### Finding the strain along [001] under uniaxial stress that gives HfSiO4 (Cmmm) its target transverse strain

The question for HfSiO4 (Cmmm) is at which strain along [001] under uniaxial stress its transverse strain reaches 0.453 %, within 0.040 %. We answer it with PBE calculations in VASP. The choice is restricted to the settings we can actually run, which are -1.5, -0.75, +0.75 and +1.5 %.

At -0.75 %, the first result is 0.222 %. So far the result is too low. We know that a crystal that is stretched in one direction usually shrinks across it, so that points to -1.5 % as the next setting. It gives 0.443 %. This one is within tolerance. -1.5 % gives 0.443 % against a target of 0.453 %, found in two runs.